**Finding the biaxial strain in the (0001) plane that gives InAlN2 (P3m1) the wanted volume per atom**

Which biaxial strain in the (0001) plane gives InAlN2 (P3m1) a volume per atom of 12.896 Å³, within 0.010 Å³? Calculations with r2SCAN+D3(BJ) in the unnamed plane-wave code settle this. We can run the calculations only at 0, +0.5, +1 and +1.5 %.

Starting at 0 %, we obtain 12.802 Å³. The current value is too low. Physics tells us that stretching a crystal usually gives it more volume. On that basis we pick +0.5 % next and get 12.893 Å³. This lies within the tolerance, so the search stops here after two runs.